A band gap of 0.788 eV, to within 0.100 eV, is wanted from among 11 crystals of space group C2/m that contain oxygen. The band gap is worked out in FLEUR with PW91, one crystal at a time. Crystal structures were relaxed with PBE before these calculations.

Below are the candidates and their already known mean atomic mass.

```
candidate   mean atomic mass (u)
Ga2O3                         37
Bi4PClO4                      97
Bi4PIO4                      106
HfGe3O8                       44
Bi4PBrO4                     101
TiO2                          27
Y2O3                          45
MgZn2Hg2O5                    64
Ge3SnO8                       39
In2O3                         56
Mg2ZnO3                       27
```

For crystals of space group C2/m that contain oxygen, earlier results link a higher mean atomic mass with a smaller band gap in most cases. That trend steers the choice of candidate. For TiO2, the first candidate, the band gap is 2.731 eV. That is too high, so next comes a crystal with a higher mean atomic mass: MgZn2Hg2O5, at 64 u. It gives 0.000 eV. Linear estimate from the last two results: a mean atomic mass of about 53 u. The closest remaining candidate is In2O3, at 56 u. It gives 0.749 eV. Having found the crystal that meets the target, the search stops after three runs.